# How to set the biaxial strain in its plane so that GaS (single layer) reaches a chosen band gap

At what biaxial strain in its plane does GaS (single layer) reach a band gap of 2.0 eV, to within 0.1 eV? Calculations with WC in FLEUR MaX-R8.1 can settle this. The crystal structures were relaxed beforehand with PBE, not with the method used for these values. Only the following settings are available for the runs: 0, +1.2, +2.4 and +4.8 %.

The run at 0 % is the starting point, and it yields 2.2 eV. Too high on the first try, and that try was already at one end of the range. So the remaining candidates all lie on one side, and the next run uses +1.2 %, giving 2.0 eV. That is within the tolerance, so the search stops here.